Our goal here is a uniaxial stress of -2.928 GPa for Si3Ge2SnC2 (Cm), within 0.300 GPa. We vary the strain along [001] under uniaxial stress and calculate each setting with GFN1-xTB in tblite. We can only run calculations at -2, -1, +1 and +2 %, so those are the settings we have to work with.

Our first try is at +1 %, and it comes out at 1.389 GPa.

Right now we are too high. Here the physics helps: more stretching needs more tensile stress. That points us to -2 %, which gives -2.890 GPa. Close enough: the result sits within the tolerance, so the search ends here.